### Search among crystals that contain germanium for a given elastic constant C33

This section looks among 15 crystals that contain germanium for one whose elastic constant C33 lies within 10 GPa of 263 GPa. Each candidate was calculated in turn with PBE+D3(BJ) in CP2K 2026.2. I list below the mean nearest-neighbour distance of the candidates, as known from earlier calculations.

```
candidate           mean nearest-neighbour distance (Å)
Ge3C (P3m1)                                       2.156
GeSn2C (P-4m2)                                    2.377
SrGe2PbO6 (P4/mmm)                                2.094
GeSnP2 (R3m)                                      2.406
SrCaGe2O6 (P4/mmm)                                2.058
MgGeO3 (R-3)                                      1.918
GeSeS (P3m1)                                      2.490
CdGeCl6 (R3)                                      2.379
ZnGeN2 (P-6m2)                                    1.890
Ba3Ge2 (P4_32_12)                                 3.116
SiGe9 (I-4m2)                                     2.458
ZnGeN2 (R3m)                                      1.887
RbGeIBr2 (P4/mmm)                                 3.006
BaAlGe (P-6m2)                                    2.877
Ge3Pb (P3m1)                                      2.556
```

Earlier results for crystals that contain germanium show that those with a larger mean nearest-neighbour distance mostly have a lower elastic constant C33, and I used this to guide the choice. I began with Ge3C, which gave 227 GPa. The value was too low. SrCaGe2O6 has a smaller mean nearest-neighbour distance (2.058 Å) and gave 291 GPa. A straight line through the last two results put the target at a mean nearest-neighbour distance of about 2.101 Å. Of the remaining candidates, SrGe2PbO6 came nearest (2.094 Å) and gave 264 GPa. This crystal is the one that was sought, and the search ended after three runs.